## Which of the crystals that contain rubidium has the mean nearest-neighbour distance we want

We search 17 crystals that contain rubidium for a mean nearest-neighbour distance of 2.407 Å, within 0.050 Å, calculating one candidate at a time with r2SCAN in VASP.

We start with what we have, the mean atomic mass of every candidate:

| candidate | mean atomic mass (u) |
|---|---|
| RbVCl3 (P6_3/mmc) | 48.55 |
| CsRb3Na2O6 (Pmm2) | 44.27 |
| RbIO3 (R3m) | 52.07 |
| Rb2TaNbO6 (Fm-3m) | 54.08 |
| RbLaTiO4 (I4mm) | 48.03 |
| RbNiI3 (P6_3/mmc) | 104.97 |
| Rb2Mg2SbP (P4mm) | 62.05 |
| RbLiH2 (P4/mmm) | 23.61 |
| RbCaCO3F (P-6m2) | 29.22 |
| Rb2TeBrF6 (Fm-3m) | 49.24 |
| RbO (zinc blende) | 50.73 |
| CsRbPdIBr5 (Imm2) | 94.58 |
| RbCdCO3F (P-6m2) | 39.55 |
| RbMnF3 (cubic perovskite) | 39.48 |
| Rb2Cu2TeSe (P4mm) | 84.10 |
| Cs3RbAu4 (Im-3m) | 159.01 |
| RbZn4As3 (P4/mmm) | 71.47 |

Among crystals that contain rubidium, a higher mean atomic mass mostly goes with a larger mean nearest-neighbour distance, judging by earlier results. That guides our choice here. Our first calculation, for Rb2Cu2TeSe, gives a mean nearest-neighbour distance of 2.912 Å. Too high. We move to a lower mean atomic mass and take RbO, whose mean atomic mass is 50.73 u. It gives 2.726 Å. The result is above the target, so we go for a lower mean atomic mass. With RbCaCO3F, at 29.22 u, we get 1.799 Å. Fitting a straight line to the last two results, we land at a mean atomic mass of roughly 43.33 u. Among those left, CsRb3Na2O6 is closest with 44.27 u, and it gives 2.087 Å. The result is below the target, so we go for a higher mean atomic mass. With Rb2TeBrF6, at 49.24 u, we get 2.397 Å. Here we find it: this is the crystal we are after.